We have 11 crystals of space group Amm2 to choose from. We want one with a volume per atom of 30.68 Å³, give or take 0.70 Å³. Each candidate is calculated in turn with rev-vdW-DF2 in VASP 6.6.1. Here is the mean atomic mass of each candidate. These values are already known.

```
candidate     mean atomic mass (u)
B2SbN3                       30.90
MoSiBr4N2                    58.96
MgCuSn2H6                    33.13
Sr2Zr2Te3Se3                 97.74
Ge2SeS                       64.07
Zr2Pb2Te3Se3                121.66
WMoS6                        59.02
VSn2SbO6                     50.61
Sn2SeS                       87.11
InB5As6                      51.53
Pb2SeS                      131.36
```

Earlier results for crystals of space group Amm2 link the two properties: a higher mean atomic mass mostly comes with a larger volume per atom. This holds for crystals of space group Amm2, and we use it to guide the choice.

We start with Sn2SeS. The result is 25.48 Å³.

That is too low. So next we pick a crystal with a higher mean atomic mass: Zr2Pb2Te3Se3, at 121.66 u. It gives 32.53 Å³.

We are above the target. So we look for a lower mean atomic mass. Sr2Zr2Te3Se3, at 97.74 u, gives 30.49 Å³.

This is the crystal we were looking for.